We search 11 crystals that contain scandium for a transverse speed of sound of 5.186 km/s, within 0.100 km/s, calculating one candidate at a time with MACE-MPA-0 in MACE 0.3.16.

Below, the mean atomic mass is listed for each candidate. These values are already known.

```
candidate         structure  mean atomic mass (u)
ScNiSb         half-Heusler                  75.1
Ba2Sc4ZrHfO12            Pm                  45.8
ScPdIr                 Imma                 114.5
Li2ScSbS4              C2/m                  38.6
ScAl3Ga4O12              P1                  29.8
ScAlN2               P4/mmm                  25.0
YSc2Al2N5               R3m                  30.3
La2ScGaO6             Fm-3m                  48.8
ScNbGe2O8               I-4                  34.3
Ba2ScTaO6            P4/mmm                  59.7
ScTaO4                 Cmmm                  48.3
```

The choice of candidate follows a pattern seen earlier for crystals that contain scandium. Where the mean atomic mass is higher, the transverse speed of sound is mostly lower.

We begin with La2ScGaO6. Its transverse speed of sound comes out as 2.602 km/s.

The result is below the target. We turn to ScAlN2, whose mean atomic mass is lower at 25.0 u, and obtain 6.135 km/s.

A straight line through the last two results puts the target at a mean atomic mass of about 31.4 u. Of the remaining candidates, YSc2Al2N5 comes nearest, with 30.3 u, and it gives 5.155 km/s.

That settles the search: this crystal is the one wanted.